**Tuning the volume per atom of InP (zinc blende) through the isotropic strain**

The target is a volume per atom of 24.2 Å³ for InP (zinc blende). A deviation of up to 0.1 Å³ is acceptable. We change the isotropic strain and calculate with r2SCAN in the unnamed plane-wave code. Only the following settings can be chosen for a run: -3, -2.5, -2, -1.5, -1, -0.5 and 0 %.

First we try 0 %. We obtain 25.8 Å³. The current value is too high. Here the physics helps, since a stretched lattice has more volume per atom. The next setting is therefore −1 %. It gives 25.0 Å³. Draw a straight line through the last two runs. It reaches the target at about −2.00 %. The nearest available setting is −2 %, which gives 24.2 Å³. This value lies within the tolerance. The search ends after three runs.

The table below lists every run described above, in the order in which it was made.

```
strain (%)  volume per atom (Å³)
0                           25.8
−1                          25.0
−2                          24.2
```